We want the density of states near the Fermi level of Y3TiO6 (P-62m) to be 0.32 states/eV per atom, give or take 0.02 states/eV per atom. The setting we change is the share of O replaced by P. Each run is an r2SCAN calculation in VASP. The calculations can be done at 0, 5.56, 8.33 and 16.67 %. No other settings are available.

First run: at 16.67 %, we get 0.00 states/eV per atom.

The first run sat at one end of the settings, and the value was too low. There is nowhere to go but the other way. So the next run uses 8.33 %, which gives 0.27 states/eV per atom.

A straight line through the last two points meets the target at roughly 6.8 %. So we try 5.56 % next. The result is 0.29 states/eV per atom.

A straight line through the last two runs reaches the target at about 1.4 %. The nearest available setting is 0 %. It gives 0.33 states/eV per atom.

That falls within the tolerance. We are done after four runs.